Using GPAW with PBEsol, we calculate the maximum zone-centre phonon frequency without LO shift of 9 crystals that contain lead one at a time, until one reaches 575.9 cm⁻¹ within 20.0 cm⁻¹.

The table below summarizes the mean nearest-neighbour distance of each candidate, taken from earlier calculations.

| candidate | mean nearest-neighbour distance (Å) |
|---|---|
| Li3Pb (Fm-3m) | 2.872 |
| Cd2PbTe3 (P3m1) | 2.850 |
| HfNiPb (half-Heusler) | 2.651 |
| CaPbSe2 (R-3m) | 2.978 |
| PbAs (WC type) | 3.236 |
| Si3PbC4 (P3m1) | 1.917 |
| SnPb3Se4 (Pm-3m) | 3.030 |
| BaPbS2 (R-3m) | 3.040 |
| Na2SnPbI6 (P4/mmm) | 3.319 |

For crystals that contain lead, earlier results suggest a simple trend: the mean nearest-neighbour distance and the maximum zone-centre phonon frequency without LO shift tend to move in opposite directions, so a larger mean nearest-neighbour distance mostly means a lower maximum zone-centre phonon frequency without LO shift. We let this trend guide the search.

1. The calculation for PbAs comes first and gives 76.3 cm⁻¹.
2. We are below the target, and a crystal with a smaller mean nearest-neighbour distance comes next: HfNiPb, at 2.651 Å. Its result is 218.3 cm⁻¹.
3. Since the value is too low, the next candidate should have a smaller mean nearest-neighbour distance. We take Si3PbC4, with 1.917 Å, which gives 893.4 cm⁻¹.

So the search ends without a match. Taking the results so far together with the rule that guided the search, the crystal we want should have a mean nearest-neighbour distance between 1.917 Å and 2.651 Å, yet none of the candidates we have not tried falls in that range. The closest we came was Si3PbC4, at 893.4 cm⁻¹.